# BaBr2 (Pnma): adjusting pressure to reach a chosen minimum direct gap

We determine the pressure for which the minimum direct gap of BaBr2 (Pnma) equals 3.72 eV within 0.02 eV, and we do so by running PBEsol calculations in Quantum ESPRESSO 7.5. We can only run the calculations at 0, 2, 4 and 8 GPa.

We begin with a run at 0 GPa, which gives 4.11 eV. I start at one end of the range, and the result is too high. This leaves settings on one side only. With 4 GPa, the value becomes 3.82 eV.

The direction is right but the step is too small. At 8 GPa, further along, the result is 3.72 eV. Since the value is within the tolerance, the search ends.